At which number of layers does the minimum direct gap of GeS (Pnma) reach 1.55 eV, within 0.02 eV? This is answered by calculations with vdW-DF in SIESTA 5.4.2. Before these calculations, the crystal structures had been relaxed with rVV10. We can perform runs at 1, 2, 3 and 4 layers, but at no other settings.

Run 1 is made at 2 layers. It gives 1.64 eV. A second run at 4 layers is needed, as the value is too high and one point alone cannot show which way to go. It yields 1.52 eV.

With the target between the values at 2 layers and 4 layers, the next setting is 3 layers, which lies between them. The result is 1.56 eV. That is within the tolerance, and no further run is needed.